# Choice of pressure for a target minimum direct gap in Y2TeSe2 (I-4m2)

This entry determines, by PBEsol calculations in VASP, the pressure at which Y2TeSe2 (I-4m2) attains a minimum direct gap of 0.319 eV within 0.020 eV. For this question I am restricted to runs at 0, 2, 4 and 6 GPa.

The run at 0 GPa comes first and gives 0.621 eV. I began at an extreme setting, and the value came out too high. That leaves the settings on a single side, and of these I take 2 GPa next. The result is 0.501 eV. The change was in the right direction but too small, so I take 4 GPa next and obtain 0.384 eV. On a straight line through the last two runs the target lies at about 5.1 GPa, so I go to 6 GPa, the nearest setting on offer. It gives 0.270 eV. I end the search without a match. Between 4 GPa and 6 GPa, two neighbouring settings, the result passes 0.319 eV, yet both fall outside the tolerance. Of the two, 6 GPa comes closest with 0.270 eV. Interpolating linearly, I place the target at about 5.1 GPa.